I looked for the strain along [001] under uniaxial stress that brings the density of V3Ni2 (I4/mmm) to 7.643 g/cm³, within 0.006 g/cm³, using vdW-DF3-opt1 in Quantum ESPRESSO and trying one setting after another. I should add that I can only run the calculations at -1, 0, +1 and +2 % and at nothing in between.

I started at 0 % and got 7.623 g/cm³. Since the value was too low and stretching a crystal usually lowers its density, the sensible next step was -1 %. It gave 7.655 g/cm³. No setting reached the target in the end. -1 % and 0 % are neighbours among the available settings, and 7.643 g/cm³ lies between their results, yet neither result falls within the tolerance. The closer of the two is -1 %, with 7.655 g/cm³, and a straight line between them reaches the target at about -0.6 %.